**How to find the biaxial strain in its plane that gives BiAsTeSe2 (single layer) a wanted mean nearest-neighbour distance**

Our question is simple to state: what biaxial strain in its plane brings the mean nearest-neighbour distance of BiAsTeSe2 (single layer) to 2.7922 Å, to within 0.0020 Å? Calculations with PET-OMAD-S in UPET 0.3.1 will tell us. Runs are available at -2, -1, 0, +1 and +2 % and at no other settings.

A first calculation at 0 % yields 2.7842 Å. Our current value is too low. Because stretching a crystal usually moves its atoms apart, the next run uses +2 %, and the result is 2.8016 Å. A linear estimate from the last two runs points to about +0.9 %. The nearest setting available is +1 %, and there the result is 2.7928 Å. This is within the tolerance of the target, so the search ends here after three runs.